Calculations with PBE in GPAW 26.7.0 are used to find the biaxial strain in the (100) plane at which Zn3Ni3AuPt (P-4m2) attains a density of 11.72 g/cm³, to within 0.01 g/cm³. Runs can be carried out at -1.6, -0.8, 0, +0.8 and +1.6 %, and at no other setting.

The first run, at -1.6 %, gives 11.98 g/cm³.

Physical reasoning fixes the next step. The present value is too high, and stretching a crystal usually lowers its density, so the search continues with 0 %, giving 11.84 g/cm³.

A linear estimate from the last two results places the target near +1.37 %. The closest setting available, +1.6 %, yields 11.72 g/cm³.

This value lies within the tolerance of the target, so the search stops here.

In the order in which they were performed, the runs are as follows.

```
strain (%)  density (g/cm³)
-1.6                  11.98
0                     11.84
1.6                   11.72
```